Which of the films that contain carbon meets a set ionisation energy

Among 15 films that contain carbon, we look for an ionisation energy of 4.75 eV within 0.07 eV. Candidates are run one after another with PBE in VASP. Geometries were relaxed with PBEsol before the runs reported here. For each candidate, the band gap from earlier calculations is as follows.

| candidate | crystal structure | film | band gap (eV) |
|---|---|---|---|
| Sc2CS(11-20) | P3m1 | 5.6 Å | 1.03 |
| Si4GeC(010) | Imm2 | 3.6 Å | 0.19 |
| Si7C(11-20) | P3m1 | 9.1 Å | 0.46 |
| Si3Ge2C(11-20) | P3m1 | 3.6 Å | 0.53 |
| GeSn2C(11-20) | R3m | 5.8 Å | 0.18 |
| Ti2CO2(100) | I-4m2 | 9.8 Å | 0.19 |
| ZrSiC2(10-10) | P6_3mc | 14.3 Å | 0.20 |
| SiC(11-20) | wurtzite | 9.2 Å, H-capped | 2.85 |
| TiSiC2(11-20) | R3m | 9.5 Å | 0.78 |
| BaCO3(100) | C2/m | 10.1 Å | 3.85 |
| KLaC2O6(100) | Pmn2_1 | 10.2 Å | 3.53 |
| Si3GeC2(100) | C2 | 14.9 Å | 0.24 |
| In2CS(11-20) | P3m1 | 7.6 Å | 0.51 |
| Al6SeC3S2(10-10) | P31m | 15.5 Å | 1.50 |
| SnC(11-20) | wurtzite | 7.1 Å, H-capped | 2.60 |

Among films that contain carbon, a larger band gap has mostly gone with a higher ionisation energy in earlier results, and the search uses this as a guide.

The first candidate is Sc2CS(11-20), with an ionisation energy of 3.50 eV.

Below target, so we choose a larger band gap. KLaC2O6(100) (3.53 eV) gives 5.84 eV.

The linear estimate from the last two results is a band gap of about 2.37 eV. SnC(11-20), with 2.60 eV, is nearest among those left and gives 4.78 eV.

Here the search ends, since this is the crystal that was looked for.